Which of the crystals that contain phosphorus has the minimum direct gap we want

Calculations with G0W0@PBE in VASP 6.6.1, made one candidate at a time, are used to find which of 14 crystals that contain phosphorus reaches a minimum direct gap of 0.973 eV, within 0.080 eV. Each structure had first been relaxed with PBEsol, a separate method from that used for the calculations themselves.

What we do know beforehand is the mean atomic mass of every candidate, as follows.

\begin{tabular}{lr}
\hline
candidate & mean atomic mass (u) \\
\hline
Al4Bi2SbP (Pmm2) & 84.83 \\
KAg2PS4 (I-42m) & 51.76 \\
Al3GaAs2P2 (Pm) & 45.31 \\
Al3InP4 (P-43m) & 39.96 \\
AlBP2 (P3m1) & 24.93 \\
Ga4As3P (P-4m2) & 66.83 \\
Na3P (P6\_3/mmc) & 24.99 \\
Ga4AsP3 (P-43m) & 55.84 \\
AlP (zinc blende) & 28.98 \\
In2AsP (P3m1) & 83.88 \\
Ga2InAsP2 (Imm2) & 65.19 \\
Ga2PN (Pmc2\_1) & 46.11 \\
Ga5InAs3P3 (Cm) & 65.09 \\
Al2PN (Pmc2\_1) & 24.74 \\
\hline
\end{tabular}

Among crystals that contain phosphorus, a higher mean atomic mass has usually gone together with a smaller minimum direct gap. That pattern steers the search.

We start with AlBP2, which gives 2.051 eV. Since the value is above the target, a crystal with a higher mean atomic mass comes next. Ga2PN, whose mean atomic mass is 46.11 u, yields 0.987 eV. That settles it: this is the crystal that meets the target of 0.973 eV.